Which of 10 crystals of three elements has a net spin moment per atom of 0.169 μB, within 0.040 μB? Candidates are calculated one at a time with RPBE in GPAW. All crystal structures had previously been relaxed using PBEsol.

The table below gives the density of states near the Fermi level of each candidate. All values come from earlier calculations.

| candidate | DOS within 0.2 eV of the Fermi level (states/eV per atom) |
|---|---|
| Mn2Co3Pd (P3m1) | 1.20 |
| CrFeTe2 (P-3m1) | 0.45 |
| VAgTe2 (R-3m) | 0.87 |
| CoPb2N2 (I4/mmm) | 0.61 |
| FeCoB2 (Pmn2_1) | 0.60 |
| ZnCo2Sn (P4/mmm) | 0.58 |
| FeBiSe3 (R3m) | 0.69 |
| BaMnAu2 (P4/mmm) | 0.65 |
| AlCoCu2 (P4mm) | 0.50 |
| TiTaO4 (Cmmm) | 0.52 |

The choice of candidates is guided by earlier results for crystals of three elements. In these, the net spin moment per atom is mostly larger when the density of states near the Fermi level is higher.

The first candidate is AlCoCu2, with a net spin moment per atom of 0.044 μB. The value lies below the target. The next choice is ZnCo2Sn, with a higher density of states near the Fermi level of 0.58 states/eV per atom. It gives 0.122 μB. This result is too low, so the next candidate should have a higher density of states near the Fermi level. It is FeCoB2, with a density of states near the Fermi level of 0.60 states/eV per atom, and gives 0.267 μB. By the search rule and the results so far, the wanted crystal should have a density of states near the Fermi level from 0.58 states/eV per atom to 0.60 states/eV per atom. Among the untried candidates, none has a density of states near the Fermi level in this range. The search therefore ends here. The closest result is 0.122 μB, obtained for ZnCo2Sn.